# Screening aluminium-doped crystals by maximum gap near the Fermi level

Which of the 12 aluminium-doped crystals reaches a maximum gap near the Fermi level of 2.9 eV, within 0.1 eV, follows from calculations with PBEsol in the unnamed code, run for one candidate at a time. The table below lists the distance to the site's neighbours for each candidate, taken from earlier calculations.

| candidate | crystal structure | defect | mean distance to neighbours (Å) |
|---|---|---|---|
| CuIrGeS4 | Imma | Al-doped, cell of 28 atoms | 2.3879 |
| AgGaS2 | I-42d | Al-doped, cell of 64 atoms | 2.2664 |
| MgPbTeSe | R3m | Al-doped, cell of 28 atoms | 2.9056 |
| Cd2HgS3 | Imm2 | Al-doped, −0.75% biaxial strain in the (001) plane, cell of 30 atoms | 2.2904 |
| SrCaZn4P4 | C2/m | Al-doped, cell of 30 atoms | 2.3897 |
| Pb3Se2S | Immm | Al-doped, cell of 30 atoms | 2.5923 |
| MgZn2CdS4 | P3m1 | Al-doped, cell of 32 atoms | 2.2898 |
| Hf3SiO8 | Immm | Al-doped, cell of 48 atoms | 1.9549 |
| ScFeBi2O6 | R3 | Al-doped, cell of 40 atoms | 1.9562 |
| Si9Ge | R3m | Al-doped, cell of 40 atoms | 2.4249 |
| Si3Ge | P3m1 | Al-doped, cell of 36 atoms | 2.4325 |
| Si3Ge4Sn | P-43m | Al-doped, cell of 32 atoms | 2.4366 |

The search relies on a trend from earlier results for aluminium-doped crystals: where the distance to the site's neighbours is larger, the maximum gap near the Fermi level is mostly smaller.

The first candidate is Al-doped Si9Ge. Its maximum gap near the Fermi level is 0.2 eV. That is too low, so the next candidate has a smaller distance to the site's neighbours: Al-doped Hf3SiO8, with a distance to the site's neighbours of 1.9549 Å. It gives 2.9 eV. With this match, the search concludes after two runs.